Here the search runs over 10 gallium-doped crystals: the aim is a maximum gap near the Fermi level of 0.504 eV, within 0.100 eV, and each candidate is calculated on its own with r2SCAN in VASP.

The table that follows sets out the distance to the site's neighbours for each candidate, taken from earlier calculations.

```
candidate  crystal structure                      defect  mean distance to neighbours (Å)
SiGe3O8                 Pmmm  Ga-doped, cell of 36 atoms                             1.92
RbCdF3      cubic perovskite  Ga-doped, cell of 35 atoms                             1.93
Si9Ge                    R3m  Ga-doped, cell of 40 atoms                             2.39
In2S3                   R-3c  Ga-doped, cell of 30 atoms                             2.51
Si2GeSn                  R3m  Ga-doped, cell of 28 atoms                             2.39
Si5GeSn2               P-42m  Ga-doped, cell of 32 atoms                             2.43
Si3Ge                 Pmc2_1  Ga-doped, cell of 32 atoms                             2.39
ScAlInN3                P3m1  Ga-doped, cell of 24 atoms                             2.16
ZnS              zinc blende  Ga-doped, cell of 32 atoms                             2.47
SiO2                  P3_121  Ga-doped, cell of 27 atoms                             1.81
```

The choice is guided by what earlier results show for gallium-doped crystals: those with a larger distance to the site's neighbours mostly have a smaller maximum gap near the Fermi level.

First up is Ga-doped SiGe3O8: its maximum gap near the Fermi level comes out at 3.202 eV.

That is too high, so the next candidate should have a larger distance to the site's neighbours: Ga-doped Si9Ge, with 2.39 Å. It gives 0.535 eV.

This crystal is the one the search set out to find.